Determination of the share of Ga replaced by Al that gave GaAs (zinc blende) the wanted density

The objective was a density of 4.05 g/cm³ (tolerance 0.08 g/cm³) for GaAs (zinc blende), adjusted through the share of Ga replaced by Al. Runs were done in UPET 0.3.1 with PET-MAD-S 1.6. Only the settings 0, 25, 50, 75 and 100 % were available for runs.

A first calculation at 100 % returned 3.69 g/cm³.

Since the first run was already at the limit of the range and gave too low a value, the remaining settings all lay in one direction. 50 % was selected next. Result: 4.47 g/cm³.

The last two runs, joined by a straight line, indicated about 77 %. At 75 %, the closest available, the result was 4.08 g/cm³.

That value lay within the tolerance, and the search was closed.